We look for the biaxial strain in the (001) plane that brings the volume per atom of Rb3Ge3I6Br2Cl (Cm) to 37.07 Å³ within 0.04 Å³, using PBEsol in GPAW. Only -1.5, -0.75, 0, +0.75 and +1.5 % are available as settings for the runs.

At 0 %, the first calculation yields 36.83 Å³.

The current result is too low. We use the fact that stretching a crystal usually gives it more volume and choose +1.5 % as the next setting. This run gives 37.26 Å³.

A linear estimate puts the target at about +0.84 %. The closest available setting is +0.75 %, which yields 37.05 Å³.

The result meets the target 37.07 Å³ within the tolerance, and we stop here after three runs.

The following table collects the runs in the sequence in which they are carried out.

| strain (%) | volume per atom (Å³) |
|---|---|
| 0 | 36.83 |
| 1.5 | 37.26 |
| 0.75 | 37.05 |